For SiGe (P3m1), a lattice parameter c of 12.9447 Å is targeted, with a tolerance of 0.0100 Å. The pressure is varied, and each setting is calculated with PBE in GPAW 26.7.0. Each calculation must use one of the settings 0, 1, 2, 3 and 4 GPa. Settings outside this list are not available.

The initial setting is 0 GPa. It gives 12.9965 Å. It is known that pressure usually shortens the lattice parameters. With the current value too high, this fixes the side on which the next setting lies. The run at 1 GPa gave 12.9403 Å. The result meets the target of 12.9447 Å within the tolerance. No further run is needed, and the search ends after two runs.